Which of 14 crystals of four elements had an effective electron mass of 1.6 mₑ, within 0.1 mₑ? To find out, we calculated the effective electron mass of one candidate at a time, using PBE in VASP 6.6.1.

We began by looking up the band gap of each candidate, which earlier calculations had already provided. These values are collected here.

```
candidate    structure  band gap (eV)
B6Sb3As2P         P31m          0.457
Sc2GaInO6          R32          3.072
K4PdPtF12         R-3m          1.615
Mg4SnTeSe4         R3m          0.490
Ga3In3WO12          R3          1.885
La3LuCl4O4        I4mm          4.179
MgCdPb2O4           Pm          2.023
Mg8As4BrCl3       R-3m          0.703
Sc2AlGa3N6        P2/m          0.430
Zn3Cd2Se2S3        R3m          0.682
MgCdB4C4          P2/m          0.498
Al2GaSbAs2       I-4m2          0.741
Li7AgAuN3          R3m          0.399
Li2NbPO6            R3          3.146
```

From earlier results we knew that, for crystals of four elements, the effective electron mass mostly rose with the band gap. So when we needed a larger effective electron mass, we looked at candidates with a larger band gap.

We began with Mg8As4BrCl3 and obtained an effective electron mass of 0.2 mₑ. Too low. We moved to a crystal with a larger band gap and chose MgCdPb2O4, at 2.023 eV. Its result was 0.6 mₑ. The result was below the target. We therefore picked Li2NbPO6, with a larger band gap of 3.146 eV, and got 1.6 mₑ. Its result fell within the tolerance of the target, and we ended the search after three runs.